Search over strain along [100] under uniaxial stress for a chosen transverse strain of HfTiNb2O8 (Pm)

At which strain along [100] under uniaxial stress does the transverse strain of HfTiNb2O8 (Pm) come to −0.5 %, within 0.1 %? The search answers this with r2SCAN calculations in VASP 6.6.1. Calculations are available only at -2.4, -1.2, +1.2 and +2.4 %.

Run 1 is at −1.2 % and gives 0.5 %. A result that is too high calls for a change of setting. The change is chosen because a crystal that is stretched in one direction usually shrinks across it. +1.2 % is taken next. It yields −0.5 %. This is within the tolerance. The search ends here.